This search asks which of 14 crystals of space group P4/mmm has a density of 6.462 g/cm³ to within 0.200 g/cm³. Candidates are calculated one by one with PET-OMat-S, using UPET 0.3.1.

The known mean atomic mass of each candidate is given in the following table.

```
candidate  mean atomic mass (u)
TaNbP8                     52.2
Ta3AlRu2                  128.7
Sn2SeS                     87.1
ZrWN2                      75.8
SrYFe2O5                   40.9
Mn3Zn4W                    76.3
BaTiAl2O6                  33.5
ZrGa5Co                    71.3
TiVCN                      31.2
MnFeCo5Ni                  58.0
TiNi                       53.3
AlCo5Si4                   43.4
BaCaZr2O6                  45.6
HfCo2Si                    81.1
```

Earlier work on crystals of space group P4/mmm shows that their densities mostly grow with their mean atomic masses, so the mean atomic mass of a candidate is a fair guide to its density. The first candidate is BaTiAl2O6, and its density comes out as 5.235 g/cm³. We need a higher value, so we choose BaCaZr2O6 with its higher mean atomic mass of 45.6 u. It gives 5.164 g/cm³. The result for BaCaZr2O6 moved away from the target, against the rule of thumb. So the mean atomic mass is not all that counts. We continue the search. Since the value is too low, we move to MnFeCo5Ni, which has a higher mean atomic mass (58.0 u). The result is 8.802 g/cm³. Linear estimation from the last two results points to a mean atomic mass of about 50.0 u. Next is TaNbP8, closest at 52.2 u, giving 5.094 g/cm³. That falls short. A crystal with a higher mean atomic mass is next, namely TiNi at 53.3 u, giving 6.525 g/cm³. This is the crystal we were after, which ends the search after five runs.